# Finding a crystal with a target band gap among crystals of space group R3 that contain oxygen

Here we search among 12 crystals of space group R3 that contain oxygen for a crystal with a band gap of 5.4 eV, give or take 0.2 eV. Each candidate is calculated separately with LAK in VASP. The structures used here were not relaxed with the same method but had been relaxed beforehand with PBE. The following table lists the candidates together with their mean atomic mass, which is already known.

| candidate | mean atomic mass (u) |
|---|---|
| ScBBi2O6 | 57 |
| ScGaBi2O6 | 63 |
| Sn3PO4F3 | 46 |
| Lu3GaO6 | 69 |
| Mg2GeSnO6 | 34 |
| NaLiTaNbO6 | 40 |
| ScAlBi2O6 | 59 |
| Mg2ZrGeO6 | 31 |
| Fe2RuBiO6 | 52 |
| MgZnSiGeO6 | 29 |
| Sc2RuBiO6 | 50 |
| Mg2SiGeO6 | 25 |

Earlier work on crystals of space group R3 that contain oxygen shows a trend that helps here, since a higher mean atomic mass tends to come with a smaller band gap. Following this trend, we can pick the next candidate more sensibly.

For NaLiTaNbO6, the first candidate, the result is 3.8 eV. Since the result is too low, the next candidate should have a lower mean atomic mass. Mg2SiGeO6, at 25 u, gives 5.4 eV. Mg2SiGeO6 meets the target with 5.4 eV, so the search ends after two runs.